Which of 10 crystals of space group P2/m has a band gap of 2.0 eV, within 0.1 eV? Candidates are calculated one at a time with PW91 using FLEUR. Geometries were taken from a PBEsol relaxation done beforehand.

For every candidate, the mean atomic mass is already available. The list follows.

```
candidate	mean atomic mass (u)
GaInCu2O4	47
ZrHf2WN4	86
Sc4Al3InN8	30
YAl5N6	26
NaSbTeSe	88
BaSrCa2F8	38
RbY2AgF8	44
ZrTi2WN4	53
HfTa2NbN4	86
Cu3AuSn4	108
```

Earlier results for crystals of space group P2/m show a trend. Those with a higher mean atomic mass mostly have a smaller band gap. This trend guides the choice of candidates.

First, GaInCu2O4 is calculated. It gives 0.6 eV.

The result is below the target. The next candidate should have a lower mean atomic mass. That is Sc4Al3InN8, at 30 u, which gives 0.8 eV.

The value is too low. The next crystal, YAl5N6, has a lower mean atomic mass of 26 u. The result is 2.0 eV.

The target is met by YAl5N6, with 2.0 eV, after three runs.